I am searching 15 crystals of 5 elements for a band gap of 2.0 eV, within 0.1 eV, calculating one candidate at a time with revTPSS in VASP 6.6.1. The crystal structures had been relaxed with r2SCAN before these calculations.

The mean atomic mass is already known for every candidate and is listed below.

| candidate | structure | mean atomic mass (u) |
|---|---|---|
| GePbSb2TeSe4 | Cm | 107.4 |
| Ti2WMoCN | Imm2 | 66.9 |
| BaAg2GeSe3S | Cm | 86.8 |
| Zn4SiGeSn2N8 | P1 | 44.5 |
| Zn4Cd2SnPbTe8 | Pm | 114.6 |
| SrCaZrHfO6 | F-43m | 49.3 |
| ZrHfSiSnO8 | I-4m2 | 45.4 |
| TaNb4VC2N4 | Cm | 57.0 |
| MnGeSb2TeSe4 | Cm | 90.5 |
| Ti2Ta2NbVC6 | Amm2 | 56.1 |
| ZrHfSiSnO8 | Pmm2 | 45.4 |
| SrCaHfSnO6 | F-43m | 52.1 |
| BaScNbSnO6 | R3m | 49.0 |
| Mg3ZnSi2Ge2O12 | P1 | 26.6 |
| MgZn3Si2Ge2O12 | P1 | 30.7 |

For crystals of 5 elements, earlier results suggest that when the mean atomic mass is higher, the band gap is mostly smaller. That guides my next pick. First run: MgZn3Si2Ge2O12, with a band gap of 3.1 eV. Too high. I moved to BaScNbSnO6, whose mean atomic mass is higher (49.0 u), and got 2.1 eV. This is within tolerance, so the search ends here after two runs.